## On finding a specified minimum direct gap among crystals that contain aluminium

The target is a minimum direct gap of 2.5 eV, with a tolerance of 0.1 eV, and the candidates are 9 crystals that contain aluminium. Their minimum direct gap is calculated individually with PBE in CP2K. The crystal structures had previously been relaxed with PBEsol. The mean atomic mass of each candidate is already known and is listed in the following table.

| candidate | structure | mean atomic mass (u) |
|---|---|---|
| AlGaIn3As5 | Cm | 82 |
| LaAl3O6 | P3m1 | 32 |
| YAlIn2N4 | I4/mmm | 50 |
| Y6AlGaN8 | P3m1 | 46 |
| AlGaO3 | R-3c | 29 |
| AlPO4 | P-42_1m | 20 |
| AlGa7As8 | P3m1 | 70 |
| ScAlFe2O6 | R3 | 28 |
| Sc4AlN5 | R-3m | 28 |

For crystals that contain aluminium, previous calculations indicate that the minimum direct gap is mostly smaller where the mean atomic mass is higher. The candidates are selected on this basis.

The search begins with AlPO4. Its minimum direct gap is 3.8 eV.

The value lies above the target. Choosing a higher mean atomic mass, the next candidate is Y6AlGaN8 at 46 u, giving 1.2 eV.

The last two results, connected by a straight line, point to a mean atomic mass of about 33 u. The next candidate is therefore LaAl3O6, whose mean atomic mass of 32 u is closest. Its result is 2.5 eV.

This is the crystal that was looked for, and the search stops here.